## Screening of crystals that contain oxygen for a prescribed density

From 12 crystals that contain oxygen, a crystal with a density of 9.65 g/cm³, within 0.20 g/cm³, is to be found. Candidates are calculated singly with r2SCAN+D4 in the unnamed code.

The following table gives the mean atomic mass of each candidate, known in advance.

```
candidate	structure	mean atomic mass (u)
RbBrO3	R3m	43
Bi4TeSeO4	Cmmm	111
HgO2	Pa-3	78
Mg3ZnO4	Pm-3m	25
Cu8SeO3	F-43m	53
In2O3	C2/m	56
GaCuO2	R-3m	41
InGaZnO4	Imma	45
Cu2O	Pn-3m	48
ZnCdO2	P3m1	52
Li3Al2GaO6	C2/m	20
In2O3	P-3m1	56
```

The choice is guided by a trend seen in earlier results for crystals that contain oxygen: the mean atomic mass and the density mostly rise together.

1. For In2O3 (P-3m1), the first candidate, the density comes out as 7.53 g/cm³.
2. Since the value is too low, HgO2 is calculated next for its higher mean atomic mass of 78 u. The result is 9.43 g/cm³.
3. This is too low, so a crystal with a higher mean atomic mass is taken next: Bi4TeSeO4, with 111 u. It gives 9.53 g/cm³.

The crystal sought is thus identified after three runs.